Adjusting the strain along [110] under uniaxial stress to set the transverse strain of Ba3Ti2TaO9 (P4/mmm)

For Ba3Ti2TaO9 (P4/mmm), the goal is a transverse strain of −0.777 % within 0.080 %, and MACE-MPA-0 calculations in MACE 0.3.16 are used to find the strain along [110] under uniaxial stress that achieves it. Because the runs could be performed only at -3, -1.5, +1.5 and +3 %, the search for the wanted value is restricted to these settings.

The first run, at −1.5 %, gives 0.436 %. The value so far was too high. Because a crystal that is stretched in one direction usually shrinks across it, the next run used +3 %, which gave −0.792 %. This meets the target of −0.777 % within the tolerance, and the search stops.